Using PET-OMAD-S in UPET, we look for the biaxial strain in the (001) plane at which W (bcc) has a volume per atom of 15.24 Å³, give or take 0.02 Å³. The available settings are -3, -2, -1 and 0 %. Calculations at any other setting cannot be requested.

Our first setting is 0 %. The result is 15.71 Å³. The current value is too high. Since stretching a crystal usually gives it more volume, the next setting has to lie on the side that corrects this, which is -2 %. It gives 15.40 Å³. Fitting a straight line to the last two runs places the target at about -3.0 %. We take -3 %, the nearest available setting, which yields 15.24 Å³. That is close enough to 15.24 Å³ to fall within the tolerance, and the search stops after three runs.